From a pool of 10 crystals of space group I-42d, one candidate at a time is calculated with PBEsol in VASP, with the goal of finding a band gap of 1.87 eV to within 0.10 eV. For each candidate, the mean nearest-neighbour distance is already available from earlier calculations and is reported below.

```
candidate  mean nearest-neighbour distance (Å)
CuAsSe2                                 2.4434
Mg2SiO4                                 1.7419
Si2GeC                                  2.0436
Al2CS                                   2.0596
TlCuTe2                                 2.6342
ZnBeSe2                                 2.2839
Mg2GeO4                                 1.8249
Mg2SnO4                                 1.9682
GeSnP2                                  2.4468
CuSbN2                                  2.0442
```

The choice of candidates is guided by the observation, from earlier results for crystals of space group I-42d, that a larger mean nearest-neighbour distance tends to coincide with a smaller band gap.

We begin with TlCuTe2, for which the band gap is 0.00 eV. With the value too low, a smaller mean nearest-neighbour distance is sought, and ZnBeSe2 (2.2839 Å) is selected. It returns 2.51 eV. The last two results, joined by a straight line, point to a mean nearest-neighbour distance of about 2.3732 Å. Among the candidates left, CuAsSe2 is nearest, with 2.4434 Å, and gives 0.16 eV. On the basis of the results obtained and the rule guiding the search, the sought crystal is expected to have a mean nearest-neighbour distance between 2.2839 Å and 2.4434 Å. None of the remaining untested candidates falls within this interval, and the search therefore ends without a match after three runs. The closest result was obtained for ZnBeSe2, at 2.51 eV.